# Which of the tellurium-doped crystals that contain arsenic has the wanted substitution energy

The target is a substitution energy of -0.362 eV, within 0.040 eV. There are 14 tellurium-doped crystals that contain arsenic to choose from. Candidates are calculated one by one, using PET-OMat-S in UPET. Each candidate's change in volume per atom comes from an earlier calculation. The table gathers these values.

```
candidate	crystal structure	defect	change in volume (%)
CdGeAs2	I-42d	Te-doped, cell of 32 atoms	2.028
Al4SbAs2P	R3m	Te-doped, cell of 32 atoms	-0.067
Mg4AsCl5	P-62m	Te-doped, cell of 30 atoms	4.613
Ga3SbAsP	P3m1	Te-doped, cell of 24 atoms	0.900
Ga2In3AsP4	R3m	Te-doped, cell of 30 atoms	2.917
Al3SbAsP	P3m1	Te-doped, +2.4% biaxial strain in the (0001) plane, cell of 24 atoms	0.149
GaAs	zinc blende	Te-doped, cell of 32 atoms	2.167
Ga3In3Sb2As4	P3m1	Te-doped, cell of 36 atoms	0.762
SrAuAs	Cmcm	Te-doped, +3% biaxial strain in the (10-10) plane, cell of 24 atoms	1.277
AlAs	zinc blende	Te-doped, cell of 32 atoms	1.633
Al3GaSb2AsP	Pm	Te-doped, cell of 32 atoms	0.281
In2SbAs	P-4m2	Te-doped, cell of 32 atoms	1.905
AlGa2As2P	P3m1	Te-doped, cell of 24 atoms	2.560
InAs	rock salt	Te-doped, cell of 32 atoms	1.601
```

For tellurium-doped crystals that contain arsenic, earlier results link two properties. When the change in volume per atom is larger, the substitution energy is mostly higher. The search follows this trend.

The search begins with Te-doped Ga3In3Sb2As4. The substitution energy is -0.148 eV. This lies above the target. A smaller change in volume per atom should help. Te-doped Al3GaSb2AsP is taken next, with a change in volume per atom of 0.281 %. The result is -0.207 eV. The result is above the target. A crystal with a smaller change in volume per atom is needed. Te-doped Al4SbAs2P has a change in volume per atom of -0.067 %, and it gives -0.368 eV. This crystal meets the target of -0.362 eV. The search is complete.